The task is to find the strain along [001] under uniaxial stress at which TaMo3S8 (Pmm2) has a volume per atom of 17.29 Å³, to within 0.01 Å³. The calculations use PBE+D3(BJ) in VASP. We can only run the calculation at the following settings: -2.4, -1.6, -0.8 and 0 %.

We begin with 0 %, which gives 17.57 Å³. At this point the value is too high. Recall that stretching a crystal usually gives it more volume. Following this, we move to -1.6 %, which gives 17.38 Å³. Drawing a straight line through the last two points, we expect the target at about -2.36 %. At -2.4 %, the nearest setting we can use, the result is 17.29 Å³. That is within the tolerance, and the search ends here.